Which pressure gives LuAlO3 (C2/m) the wanted density?

For LuAlO3 (C2/m), the task is to find the pressure at which the density comes to 7.62 g/cm³, give or take 0.02 g/cm³. The runs were done with PET-OMat-S+D3(BJ) in UPET 0.3.1. Since the calculations can only be done at 0, 2, 4 and 6 GPa, the question really comes down to which of these settings gets closest.

I started at 0 GPa, which gives 7.39 g/cm³. The current result is too low, and pressure raises the density. Putting those two together, the next setting to try was 2 GPa. It gave 7.50 g/cm³. A linear estimate from the last two runs suggests 4.2 GPa. I ran the nearest available setting, 4 GPa, and got 7.63 g/cm³. Since this is within the tolerance, the search is finished, with three runs in total.